The question here is at which share of Ge replaced by Si the volume per atom of Cu2Ge (P4/nmm) reaches 12.989 Å³, within 0.040 Å³. We answer it with r2SCAN calculations in GPAW 26.7.0. Runs can only be done at the following settings: 0, 25, 50, 75 and 100 %.

At 0 %, the first calculation gives 13.647 Å³. The first run already used the setting at one end of the range, and the result came out too high. That leaves only the settings on one side, so the next run uses 50 %, which gives 13.226 Å³.

A straight line through the last two runs reaches the target at about 78 %. The nearest available setting is 75 %, which gives 13.012 Å³. That lands within the tolerance, so we are done after three runs.